Target: an elastic constant C44 of 33.11 GPa, within 3.00 GPa. Candidates: 12 crystals that contain oxygen. Each is calculated in turn with SevenNet-l3i5 in SevenNet 0.13.0. From earlier calculations, the candidates have the following values of formation energy.

```
candidate   structure  formation energy (eV/atom)
Ba2ScSbO6      P4/mmm                     -2.5875
AlAsO4         P3_221                     -1.9761
LuY2ScO6        P-6m2                     -3.5396
NaLiBi2O6          R3                     -1.1739
Cu2SiO4      I4_1/amd                     -1.3989
KLaHf2O6       P4/mmm                     -3.2964
BaSrTaInO6      F-43m                     -2.6551
Ca2ZrPbO6      P4/mmm                     -2.2641
NaLaTiO4         I4mm                     -2.9592
GaBiO3       P6_3/mmc                     -1.4453
InAgO2           R-3m                     -1.0591
CdCuO2            R3m                     -0.6269
```

For crystals that contain oxygen, earlier results indicate that the elastic constant C44 is mostly lower where the formation energy is higher. The search uses this to decide which candidate to try.

NaLiBi2O6 is calculated first. It gives 9.26 GPa. That is too low. So the next candidate has a lower formation energy: AlAsO4, with -1.9761 eV/atom. It gives 32.08 GPa. That matches 33.11 GPa. Search done after two runs.